Using GPAW 26.7.0 with PBEsol+D3(BJ), we calculate the mean nearest-neighbour distance of 10 crystals of space group P-6m2, one at a time, looking for a value of 1.908 Å within 0.040 Å.

Each candidate is listed below together with its mean atomic mass, which is known in advance.

| candidate | mean atomic mass (u) |
|---|---|
| MgCdSe2 | 74 |
| ZnSnN2 | 53 |
| AlBPN | 21 |
| GaBAsN | 42 |
| ZnSiN2 | 30 |
| ZnGeN2 | 42 |
| GaBPN | 31 |
| Ag2AuSb | 134 |
| Ag2AuSn | 133 |
| GaSe | 74 |

For crystals of space group P-6m2, previous calculations suggest that the mean atomic mass and the mean nearest-neighbour distance tend to rise together. We choose the next candidate on that basis. For ZnSiN2, the first candidate, the calculated mean nearest-neighbour distance is 1.800 Å. Too low. A higher mean atomic mass should help, so GaBAsN is next, with a mean atomic mass of 42 u. It gives 1.906 Å. This is the crystal we were looking for, so the search stops here.